### Dependence of the density of states near the Fermi level of TaNbN2 (P-6m2) on share of N replaced by C

The search determines the share of N replaced by C at which the density of states near the Fermi level of TaNbN2 (P-6m2) reaches 0.191 states/eV per atom to within 0.010 states/eV per atom, using PBEsol calculations in the unnamed code. Results are available solely for 0, 25, 50, 75 and 100 %.

The first run, at 100 %, gives 0.422 states/eV per atom. The next run uses 75 % and gives 0.407 states/eV per atom. It lies on the only remaining side, because the first run, at an extreme setting, was too high. A further step, to 50 %, yields 0.378 states/eV per atom. Continuing in the same direction to 0 % gives 0.193 states/eV per atom. This meets the target within the tolerance and concludes the search.